Search over biaxial strain in the (0001) plane for a chosen volume per atom of C (P6_3/mmc)

Calculations with PBEsol in ABINIT 10.8.3 were used to find at which biaxial strain in the (0001) plane the volume per atom of C (P6_3/mmc) came to 5.84 Å³, within 0.02 Å³. At no setting other than -2, -1, 0, +1 and +2 % was a run possible.

The first run, at 0 %, gave 5.62 Å³. The value so far was too low. Since stretching a crystal usually gives it more volume, the next run used +1 %, which gave 5.73 Å³. A linear estimate from the last two runs gave about +2.0 %, and the calculation was therefore made at +2 %, the nearest setting, yielding 5.84 Å³. The result lay within the tolerance around the target of 5.84 Å³, so no further run was made.